Finding the pressure that gives BiFeO3 (R3c) a chosen lattice parameter a

I want to find the pressure at which BiFeO3 (R3c) has a lattice parameter a of 5.553 Å, within 0.002 Å. For this I use PBEsol+U in SIESTA. For this question I work with the settings 0, 1.5, 3, 4.5 and 6 GPa only, because those are the ones at which a run can be done.

At 0 GPa I obtain 5.579 Å.

The value so far is too high. Since pressure usually shortens the lattice parameters, I move to 3 GPa, which gives 5.553 Å.

The result lies within the tolerance of the target, so I am done after two runs.